Calculations with PBEsol in VASP 6.6.1 are used to answer one question: at which share of Cd replaced by Zn does Cd4Te2SeS (Cm) reach a lattice parameter b of 4.24 Å, within 0.01 Å? Runs can only be made at 0, 12.5, 50, 87.5 and 100 %.

At 87.5 %, the starting point, the value comes out as 4.14 Å.

The result is too low, but one point alone does not show the direction. A second run at 12.5 % gives 4.37 Å.

From the last two points, a straight line predicts the target at roughly 55 %. At 50 %, the nearest available setting, we get 4.24 Å.

That value is near enough to the target, so we stop after three runs.